Screening of films with (100) faces that contain phosphorus for a prescribed ionisation energy

Which of 16 films with (100) faces that contain phosphorus has an ionisation energy of 5.199 eV, within 0.040 eV? Candidates are calculated one after another with PBE in GPAW. For each candidate, the band gap from previous calculations is shown in the table below.

| candidate | crystal structure | film | band gap (eV) |
|---|---|---|---|
| AlGa2As2P(100) | Imm2 | 4.0 Å | 1.87 |
| Ga4AsP2N(100) | – | 8 Å, N at the surface | 1.36 |
| Ga2AsP(100) | Pmn2_1 | 5.9 Å | 0.47 |
| AlIn4P5(100) | I-4 | 13.9 Å | 1.02 |
| Al3AsP2(100) | I-4m2 | 3.9 Å | 2.06 |
| Li3PSe4(100) | I-42m | 8.9 Å | 1.25 |
| KLi2PS4(100) | I-42m | 9.8 Å | 2.57 |
| Al2GaP3(100) | I-4m2 | 5.8 Å | 0.52 |
| Al3Sb2P(100) | I-4m2 | 10.6 Å | 0.42 |
| Li3PSe2S2(100) | P-42_1m | 9.2 Å | 2.05 |
| GaIn2As2P(100) | Imm2 | 4.2 Å | 1.69 |
| Al2InP3(100) | Cmc2_1 | 17.9 Å | 1.70 |
| Li3PS4(100) | I-42m | 8.4 Å | 1.89 |
| In3Sb2P(100) | I-4m2 | 4.5 Å | 0.73 |
| Al2GaAs2P(100) | I-4m2 | 8.0 Å | 1.16 |
| AlIn2AsP2(100) | Imm2 | 8.3 Å | 1.45 |

In choosing among the candidates, use is made of the observation that, for films with (100) faces that contain phosphorus, a larger band gap mostly goes with a higher ionisation energy.

An ionisation energy of 5.628 eV is obtained for Al2InP3(100), the first candidate. Too high. A smaller band gap is chosen next, that of AlIn4P5(100) (1.02 eV), which yields 4.394 eV. A straight line through the last two results puts the target at a band gap of about 1.46 eV. AlIn2AsP2(100) comes nearest among those left (1.45 eV) and gives 5.349 eV. A straight line through the last two points meets the target at a band gap of about 1.38 eV. The nearest remaining crystal is Ga4AsP2N(100) (1.36 eV), which gives 5.362 eV. The value for Ga4AsP2N(100) departs from the target despite the rule of thumb, indicating that the band gap is not decisive by itself. The search proceeds. Since the value is too high, Al2GaAs2P(100) is calculated next for its smaller band gap of 1.16 eV. The result is 5.186 eV. This matches 5.199 eV within the tolerance, so the search is concluded with this crystal.